### Thickness of a film with (010) faces required for a given ionisation energy of AlGa2N3 (Imm2)

For AlGa2N3 (Imm2), the thickness of a film with (010) faces was sought at which the ionisation energy equals 5.41 eV to within 0.03 eV, using Quantum ESPRESSO with PBEsol. Calculations are available only at 4.7, 9.5, 14.2 and 18.9 Å.

The first setting tested was 9.5 Å, giving 5.93 eV. Being above the target, this value calls for a second run to show which way to go. At 4.7 Å, 5.42 eV was obtained. The target of 5.41 eV is thereby met within the tolerance, and the search was stopped.